Identification of a crystal with a specified volume per atom among crystals that contain germanium

This record covers a search among 16 crystals that contain germanium for a volume per atom of 9.783 Å³ within 0.500 Å³. The volume per atom of each candidate was calculated individually, using SevenNet-l3i5 in SevenNet 0.13.0. For all candidates, the mean atomic mass was available beforehand, as listed below.

| candidate | mean atomic mass (u) |
|---|---|
| Si3GeSn2 (I-4m2) | 65.7 |
| Ni4Si3Ge (R3) | 49.0 |
| Co3PtSi3Ge (R3) | 66.1 |
| CoNiRuGe6 (Imm2) | 72.7 |
| ZrGeO4 (Cmmm) | 38.0 |
| VFeIrGe (F-43m) | 92.9 |
| CeLuMgGe2 (Cmmm) | 96.9 |
| LiFe6Ge3Sn (R3m) | 61.7 |
| Hf3Ge3N8 (R-3m) | 61.8 |
| Mg2GeSnO6 (Pm) | 33.6 |
| NiGe (Pnma) | 65.7 |
| TaNb3In2Ge4Sb2 (I4mm) | 101.9 |
| VGeO4 (Cmmm) | 31.3 |
| Li4GeCO6 (C2) | 17.4 |
| FeGe (P6/mmm) | 64.2 |
| GeSnO4 (P-4m2) | 42.6 |

Among crystals that contain germanium, earlier data showed mean atomic mass and volume per atom mostly rising together: a higher mean atomic mass usually meant a larger volume per atom. Candidates were picked accordingly.

Run one was done for Co3PtSi3Ge and gave 12.153 Å³. Too high. The next candidate, Ni4Si3Ge, had a lower mean atomic mass (49.0 u) and gave 11.904 Å³. With the result too high, the search moved to a lower mean atomic mass: ZrGeO4 (38.0 u), which gave 11.540 Å³. To bring the value down, a lower mean atomic mass was needed. VGeO4, at 31.3 u, was calculated and returned 10.050 Å³. This crystal satisfied the criterion, and the search was closed.